Minimum direct gap of Se (P3_121) as a function of strain along [11-20] under uniaxial stress

Calculations with HSE06@PBE in GPAW locate the strain along [11-20] under uniaxial stress that brings the minimum direct gap of Se (P3_121) to 1.75 eV, within 0.01 eV. The calculations use structures relaxed earlier with r2SCAN+D3(BJ). The runs are restricted to -1, 0, +1 and +2 %.

A first calculation at 0 % yields 1.71 eV. To learn which way raises the value, which is too low, a second run at +1 % follows, with 1.72 eV. Continuing in the same direction to +2 % gives 1.75 eV. The result matches the target of 1.75 eV within the tolerance, so the search ends after three runs.

The table below gives every run in sequence.

| strain (%) | minimum direct gap (eV) |
|---|---|
| 0 | 1.71 |
| 1 | 1.72 |
| 2 | 1.75 |